## Search over biaxial strain in the (001) plane for a given mean nearest-neighbour distance of PtS (P4_2/mmc)

The aim is to find the biaxial strain in the (001) plane at which the mean nearest-neighbour distance of PtS (P4_2/mmc) reaches 2.3300 Å, to within 0.0006 Å. This is answered with r2SCAN calculations in the unnamed code. The available runs are restricted to -0.75, 0, +0.75 and +1.5 %.

The search begins at 0 %, where the value is 2.3214 Å. The value so far is too low. Since stretching a crystal usually moves its atoms apart, the next setting lies on the side this indicates, and +0.75 % gives 2.3255 Å. The last two points, joined by a straight line, meet the target at around +1.57 %. Taking the nearest available setting, +1.5 %, the result is 2.3298 Å. That lies within tolerance of the target of 2.3300 Å, and the search stops after three runs.